Among 8 crystals that contain arsenic, we look for an estimated Vickers hardness of 5.15 GPa, within 0.09 GPa, by computing one candidate at a time with r2SCAN+D3(BJ) in VASP. The table below gives the mean nearest-neighbour distance of every candidate from earlier calculations.

| candidate | structure | mean nearest-neighbour distance (Å) |
|---|---|---|
| Al3InSb2As2 | Amm2 | 2.5505 |
| AlAs | Pa-3 | 2.4031 |
| AlGaIn2As4 | Pmm2 | 2.5026 |
| In2AsP | P-4m2 | 2.5747 |
| GaAs | zinc blende | 2.4425 |
| AlGaInAs3 | P3m1 | 2.4696 |
| In2SbAs | P-4m2 | 2.7008 |
| Al2SbAs | P-4m2 | 2.5246 |

The choice of candidates follows a trend seen in earlier results for crystals that contain arsenic. In these, a larger mean nearest-neighbour distance usually comes with a lower estimated Vickers hardness.

1. For In2SbAs, the first candidate, the calculation gives 3.68 GPa.
2. The result lies below the target, which points to In2AsP with its smaller mean nearest-neighbour distance of 2.5747 Å. It yields 4.87 GPa.
3. A linear estimate from the last two results places the target near a mean nearest-neighbour distance of 2.5450 Å. The nearest remaining candidate, Al3InSb2As2 with 2.5505 Å, yields 5.16 GPa.

The crystal thus meets the target of 5.15 GPa, and no further candidate is needed.